**Share of Fe replaced by Al required for a target density in FeCo (CsCl type)**

The question considered is which share of Fe replaced by Al brings the density of FeCo (CsCl type) to 7.028 g/cm³, with a tolerance of 0.100 g/cm³. It is answered by PBEsol calculations in GPAW 26.7.0. Calculations are available only at the following settings: 0, 33.3, 66.7 and 100 %.

The run at 0 %, the first of the series, gives 8.594 g/cm³. The search began at the end of the range of settings. That result exceeded the target, which leaves settings in only one direction. Accordingly, 33.3 % followed, with a result of 7.789 g/cm³. A linear estimate from the last two results places the target near 65 %. The closest setting, 66.7 %, gives 7.048 g/cm³. With this result the target of 7.028 g/cm³ is met within the tolerance, and the search ends.